Here we search among 13 crystals that contain tin for a crystal with an elastic constant C12 of 27 GPa, give or take 6 GPa. Each candidate is calculated separately with PET-OMAD-S in UPET.

Before we start, it helps to look at what earlier calculations tell us. The following table gives the volume per atom for each candidate.

```
candidate          structure  volume per atom (Å³)
Sc2CuSnN4              P-6m2                  13.1
GeSnO3      cubic perovskite                  12.9
HfSnSe4                  I-4                  30.5
YAg2Sn               Heusler                  20.6
Mg4Si3SnN8               R3m                  11.6
GeSn2C2                  R3m                  17.0
Si7SnC8                 P3m1                  11.0
Pt6Si2Sn               P-62m                  15.4
LuHgSn          half-Heusler                  26.0
AuSn3             Cu3Au type                  23.7
Nb2Ge2SnC              I-4m2                  19.9
KLaSn2Te6             P4/mmm                  36.6
LuPd2Sn              Heusler                  18.1
```

Earlier results for crystals that contain tin show that those with a larger volume per atom mostly have a lower elastic constant C12, and we can use this to guide our choice. The first candidate is LuPd2Sn, and the calculation gives an elastic constant C12 of 109 GPa. This is too high, so we next try a crystal with a larger volume per atom: LuHgSn, whose volume per atom is 26.0 Å³. It gives 61 GPa. A linear estimate from the last two results gives a volume per atom of about 31.6 Å³. The closest remaining candidate is HfSnSe4, at 30.5 Å³. The result is 4 GPa. At this point the search has come to an end without a match. Judging from the results so far and the rule that guided the search, the crystal we are looking for should have a volume per atom between 26.0 Å³ and 30.5 Å³. However, none of the candidates we have not yet tried falls in that range, so there is nothing left to test. The closest result we obtained was that of HfSnSe4, at 4 GPa, after three runs in total.